# Finding the pressure at which ZrHf3N2 (Amm2) reaches a set change in volume per atom

Using r2SCAN in VASP, I search for the pressure that gives ZrHf3N2 (Amm2) a change in volume per atom of -2.4 %, with a tolerance of 0.3 %. The available settings are 5, 10, 15 and 20 GPa. I cannot run the calculation at any other value.

My first run is at 10 GPa and gives -4.4 %. Too low so far. I need a second point to see the direction, and the run at 15 GPa gives -6.3 %.

A linear estimate from the last two runs puts the target near 4.7 GPa, so I run at 5 GPa, the closest setting available. It gives -2.3 %. With that, the target is met and no further runs are needed.